Task: find the strain along [100] under uniaxial stress at which the volume per atom of Ru2Mo (C2/m) reaches 14.095 Å³, within 0.010 Å³. Calculations with AM05 in SIESTA. Runs are available only at 0, +1, +2 and +3 %.

The first calculation, at +3 %, gives 14.170 Å³. The result is too high, and stretching a crystal usually gives it more volume. That points to +2 %, which was run next and gives 14.102 Å³. This is within the tolerance around the target of 14.095 Å³, so the search ends here after two runs.